Goal: find which of 13 crystals that contain magnesium has a density of 5.5 g/cm³, within 0.2 g/cm³. Candidates are calculated one at a time with PBEsol in the unnamed plane-wave code.

The mean atomic mass is available for all candidates:

| candidate | structure | mean atomic mass (u) |
|---|---|---|
| MgZnCd2Te2Se2 | P1 | 91.0 |
| MgSnSe3 | R-3 | 76.0 |
| MgTa2O6 | Pmn2_1 | 53.6 |
| MgCN2 | R-3m | 16.1 |
| MgCd3O4 | P3m1 | 53.2 |
| Sr2MgPd2 | C2/c | 82.5 |
| MgBe9Ga2 | P-62m | 20.4 |
| Mg2Zn2SeS3 | P3m1 | 44.3 |
| MgTiO3 | C2/m | 24.0 |
| MgZnAsF | P3m1 | 45.9 |
| Mg3ZnIn6Cd6 | P1 | 93.9 |
| Mg2GeSnSe6 | R3 | 71.4 |
| Mg2SiGeAs4 | I-4 | 56.1 |

For crystals that contain magnesium, earlier results link a higher mean atomic mass mostly to a higher density. The next candidate is chosen accordingly. The first calculation, for Mg2GeSnSe6, gives 5.1 g/cm³. The value falls short, so we choose a higher mean atomic mass. MgSnSe3, with 76.0 u, gives 5.2 g/cm³. Too low. We move to a higher mean atomic mass and take Sr2MgPd2 (82.5 u), which gives 5.5 g/cm³. This is the crystal that was looked for, and the search ends.